### Biaxial strain in the plane normal to [001] and the pressure of GaAs (zinc blende)

The aim is to find the biaxial strain in the plane normal to [001] at which the pressure of GaAs (zinc blende) reaches 2.74 GPa, within 0.20 GPa. This is determined by calculations with LDA in the unnamed code. Runs are restricted to the settings -3, -2.5, -2, -1.5, +0.5, +1, +1.5, +2 and +2.5 %.

A first calculation at +2.5 % gives a value of −1.84 GPa. At this stage the result was too low. It is known that stretching a crystal lowers the pressure in it. Accordingly, the search moved to +1 %, where the calculated value was −0.78 GPa. A straight line through the last two runs reaches the target at about −3.98 %. The nearest available setting, −3 %, gives 2.73 GPa. This satisfies the tolerance. In total the search comprised three runs.